Using r2SCAN in the unnamed code, we search for the biaxial strain in the (001) plane that brings the strain normal to the plane of LiCl (rock salt) to 1.04 %, accepting any result within 0.20 %. Only the settings -2, -1, +1 and +2 % are available for runs.

A first run at −1 % yields 0.74 %. Our current value was too low. Physics helps here: a crystal that is stretched in a plane usually gets thinner across it. That fixes the side of the next setting, −2 %, and the run there gave 1.52 %. The search ends without a match. The target, 1.04 %, falls between the results for the neighbouring settings −2 % and −1 %, and both lie outside the tolerance. We report −1 %, with 0.74 %, as the closest. A linear interpolation suggests the target would be reached at about −1.4 %.